Which of 16 crystals that contain mercury has a maximum zone-centre phonon frequency without LO shift of 175.2 cm⁻¹, within 8.0 cm⁻¹? To answer this, I calculated the maximum zone-centre phonon frequency without LO shift of one candidate after another with WC in SIESTA.

The table below gives the volume per atom of every candidate, taken from earlier calculations.

| candidate | volume per atom (Å³) |
|---|---|
| HgCdSe2 (P-4m2) | 29.273 |
| Zn3HgSeS3 (P3m1) | 21.873 |
| Na4HgAs2 (R-3m) | 27.866 |
| HgSnCO (R3m) | 16.450 |
| HgPbTeSe (Pmm2) | 37.234 |
| BaHg2As2 (I4/mmm) | 24.988 |
| MgHg2TeSe2 (Immm) | 23.840 |
| Zn2HgTe2Se (P3m1) | 28.895 |
| Al3Hg (P-6m2) | 17.625 |
| Hg3TeS2 (I-4m2) | 28.578 |
| Zn4HgSe2S3 (Cm) | 21.970 |
| Hg2SeS (R-3m) | 21.621 |
| Hg3PbTe4 (P-43m) | 36.627 |
| CdHgTeSe (Pmm2) | 31.706 |
| CdHgSeS (P3m1) | 27.352 |
| ZnHgTeSe (P3m1) | 28.982 |

In earlier results for crystals that contain mercury, the ones whose volume per atom is larger mostly have a maximum zone-centre phonon frequency without LO shift that is lower. This trend, which I apply only within crystals that contain mercury, guided the choice.

The first candidate is MgHg2TeSe2, whose maximum zone-centre phonon frequency without LO shift comes out as 226.0 cm⁻¹. The value is above the target. Moving to a larger volume per atom, I calculated CdHgSeS, whose volume per atom is 27.352 Å³, and found 265.3 cm⁻¹. The result of CdHgSeS departs from the expected trend and moves away from the target, so more than the volume per atom is involved. The search went on. To bring the result down, I turned to CdHgTeSe, which has a larger volume per atom of 31.706 Å³. Its result is 180.1 cm⁻¹. This crystal is therefore the one I was looking for.